This search covers 12 films that contain gallium. The target is a band gap of 0.969 eV, within 0.050 eV. PBE calculations in GPAW are run for one candidate at a time. The candidates and their mean nearest-neighbour distances, known from earlier calculations, are shown in the table below.

```
candidate	crystal structure	film	mean nearest-neighbour distance (Å)
Hf2Ga(101)	I4/mcm	6.2 Å	2.78
LuGa3(111)	Cu3Au type	4.9 Å	2.72
Ga2Se3(010)	Cc	12.0 Å	2.40
AlGa2As3(010)	Imm2	12.2 Å	2.48
Ga3AlAs4(11-20)	P3m1	6.1 Å	2.47
AlGa2SbAs2(100)	Imm2	8.4 Å	2.51
AlGaInAs3(010)	Imm2	10.4 Å	2.51
GaInS3(10-10)	R32	7.4 Å	2.39
GaCuAsCl(010)	Cc	11.8 Å	2.32
Na2LiGaAs2(110)	Cmce	9.2 Å	2.67
GaCo(110)	CsCl type	8.2 Å	2.46
Al2Ga3As5(11-20)	R3m	8.1 Å	2.47
```

Earlier results indicate a rule for films that contain gallium. Those with a larger mean nearest-neighbour distance mostly show a smaller band gap. The search relies on this rule.

First, GaInS3(10-10) is calculated. The result is 1.327 eV. The value is above the target. The next candidate needs a larger mean nearest-neighbour distance. AlGa2As3(010) has 2.48 Å and gives 0.996 eV. This matches the target of 0.969 eV within the tolerance. It is the crystal that was sought.